Task: among 12 films with (11-20) faces, find one with an electron affinity of 4.75 eV, within 0.10 eV. I compute one candidate at a time, using WC in GPAW. The geometries come from an earlier PBE relaxation. I start from the band gaps calculated earlier for each candidate.

```
candidate	crystal structure	film	band gap (eV)
GaP(11-20)	wurtzite	5.8 Å	1.1
In2PN(11-20)	P3m1	7.8 Å	0.7
InBBiAs(11-20)	R3m	8.3 Å	0.5
Ga3AlN4(11-20)	P3m1	8.0 Å	1.8
GaInAsN(11-20)	R3m	5.7 Å	0.3
Cd2SeS(11-20)	R3m	6.4 Å	1.5
LiTaO3(11-20)	R3c	10.4 Å	3.4
Al3SbAs2(11-20)	P3m1	4.2 Å	1.8
SnPb2SeS2(11-20)	P3m1	4.3 Å	1.4
LiYNCl(11-20)	R3m	7.0 Å	2.0
ZnS(11-20)	wurtzite	5.8 Å	2.7
K2PdC2(11-20)	P-3m1	10.4 Å	1.1
```

Earlier results for films with (11-20) faces show that those with a larger band gap mostly have a smaller electron affinity. I use this to choose candidates. Starting with Al3SbAs2(11-20): 3.57 eV. Too low a result was obtained, and the next candidate, In2PN(11-20), was picked for its smaller band gap of 0.7 eV. Its result is 4.58 eV. The last two results, joined by a straight line, point to a band gap of about 0.5 eV. I pick InBBiAs(11-20), at 0.5 eV, and get 3.95 eV. The result for InBBiAs(11-20) moved away from the target, against the rule of thumb. So the band gap is not all that counts. I continue. To raise the result, we choose a crystal with a smaller band gap, GaInAsN(11-20) at 0.3 eV, which gives 4.72 eV. That matches 4.75 eV, so the search ends here.